The question is at which biaxial strain in the (0001) plane the strain normal to the plane of Nb3Al2Mo3 (R32) reaches 2.002 %, within 0.200 %. Calculations with revPBE in GPAW 26.7.0 answer it. The set of accessible settings is limited to -2, -1, +1 and +2 %.

A first run at +1 % gives -0.937 %.
The last result was too low. It follows from physics that a crystal that is stretched in a plane usually gets thinner across it. The search accordingly proceeds to -2 %. The run gives 1.958 %.
This lies within the tolerance. The search ends after two runs.